Search over pressure for Mg3Zn3Cd2O8 (Cm): the lattice parameter b should come to 3.25 Å within 0.01 Å. Calculations: WC, SIESTA. Calculations can be done at 0, 3, 6 and 12 GPa only.

At 3 GPa the calculation gives 3.32 Å. So far the result is too high. Because pressure usually shortens the lattice parameters, the search moves to 12 GPa. The result there is 3.25 Å. This is within the tolerance, so the search ends.